Screening crystals that contain germanium for a target volume per atom

Which of 12 crystals that contain germanium has a volume per atom of 13.38 Å³, to within 0.70 Å³? To answer this, the volume per atom is calculated candidate by candidate with PBE, using CP2K 2026.2.

To guide the search, we use the mean atomic mass, which is known for each candidate and is shown below.

| candidate | mean atomic mass (u) |
|---|---|
| SiGeN2O (Cc) | 29 |
| Ta3V7Ge6 (P-62m) | 83 |
| SiGe2Sn (R-3m) | 73 |
| Si5Ge2 (Imma) | 41 |
| HfSiGe2O8 (Pm) | 40 |
| Si2GeSnO8 (C2/m) | 31 |
| Ge2N2O (Cmc2_1) | 38 |
| HfSi2GeO8 (Cmm2) | 36 |
| GeSnTe2 (Pm) | 112 |
| Hf3GeO8 (Cmmm) | 61 |
| Ti2V2Si3Ge (Fmm2) | 44 |
| VWGe4 (P4/mmm) | 88 |

The choice of candidate follows a trend seen in earlier results for crystals that contain germanium: where the mean atomic mass is higher, the volume per atom is mostly larger as well.

As the first candidate we take GeSnTe2. Its volume per atom comes out at 31.60 Å³.

To bring the value down toward the target, a crystal with a lower mean atomic mass is chosen next: Si5Ge2, at 41 u, which gives 21.32 Å³.

Since the result lies above the target, we turn to a crystal with a lower mean atomic mass, namely SiGeN2O at 29 u. It gives 13.15 Å³.

This lies within the tolerance around the target of 13.38 Å³, so this crystal is the one sought, found after three runs.